At which strain along [001] under uniaxial stress does the band gap of GaP (zinc blende) come to 1.344 eV, within 0.010 eV? We answer this with WC calculations in GPAW. We can run the calculation at 0, +1.5, +3 and +4.5 %, and at no other setting.

At +4.5 %, the first run yields 1.266 eV. An extreme setting was tried first. The value there is too low. Only one direction is left open. Setting +1.5 % is run next. It yields 1.428 eV. The linear estimate from the last two runs is about +3.1 %. We run the nearest setting, +3 %. The result is 1.346 eV. This is close enough. The search is complete after three runs.